Which of 10 crystals of space group R3m that contain selenium has a volume per atom of 25.6 Å³, within 0.2 Å³? To find out, I calculated the volume per atom with PBEsol+D3(BJ) in SIESTA for one candidate after another. Here are the candidates with their mean atomic mass, which I had before the search.

| candidate | mean atomic mass (u) |
|---|---|
| Ga2SeS | 63 |
| AlHgAsSe | 95 |
| Al2SeS | 41 |
| AlCdAsSe | 73 |
| MgHg3Se2S2 | 106 |
| BiSbTe2Se | 133 |
| In2SeS | 85 |
| ZnAlAsSe | 62 |
| BiSbSe3 | 114 |
| Zn5Se2S3 | 58 |

Earlier results show that, among crystals of space group R3m that contain selenium, a higher mean atomic mass mostly goes with a larger volume per atom. This guided which candidate I tried next.

I calculated Zn5Se2S3 first. The result was 19.8 Å³. Since the result was too low, the next candidate needed a higher mean atomic mass. I chose MgHg3Se2S2, with 106 u, and got 26.0 Å³. The last two results place the target at a mean atomic mass of about 103 u on a straight line. Nearest among the remaining crystals is AlHgAsSe (95 u), which gave 25.0 Å³. After three runs, I stopped the search without a match. Judging from the results so far and the rule that guided the search, the wanted crystal should have a mean atomic mass between 95 u and 106 u, but none of the untried candidates lies in that range. The closest result was that of MgHg3Se2S2, at 26.0 Å³.